## Finding the share of Mg replaced by Ba that gives MgO (rock salt) a target mean nearest-neighbour distance

The question is at which share of Mg replaced by Ba the mean nearest-neighbour distance of MgO (rock salt) reaches 2.5067 Å, within 0.0300 Å. I answered it with LDA calculations in SIESTA 5.4.2. For this I'm restricted to runs at 0, 25, 50, 75 and 100 %.

First I tried 0 %. That gives 2.0906 Å. A run at one limit of the range gave a value that is too low. The search can only move inward from there. Next comes 50 %, with a result of 2.5137 Å.

That meets the target within the tolerance, after two runs. An interpolation between the runs puts the exact value of 2.5067 Å at about 49.2 %.